Finding the strain along [001] under uniaxial stress that gives TiN (rock salt) a wanted density

For TiN (rock salt), we search for the strain along [001] under uniaxial stress that yields a density of 5.389 g/cm³, allowing a deviation of 0.010 g/cm³. Each trial is a calculation with PBE in CP2K 2026.2. In answering it, we can draw only on calculations at -3, -1.5, 0, +1.5 and +3 %, the settings at which runs are possible.

Starting at 0 %, we obtain 5.361 g/cm³.

The result up to this point is too low. It is known that stretching a crystal usually lowers its density, so the setting has to be shifted accordingly, and with −3 % the calculation gives 5.464 g/cm³.

From the last two points, a straight line hits the target at about −0.8 %. Running at −1.5 %, as close as the settings allow, yields 5.412 g/cm³.

Although the target of 5.389 g/cm³ lies between the results for −1.5 % and 0 %, which are neighbours among the available settings, neither result is within the tolerance, so no setting meets the requirement. The nearest is −1.5 %, giving 5.412 g/cm³. Interpolating linearly between the two suggests that the target would be reached at roughly −0.8 %.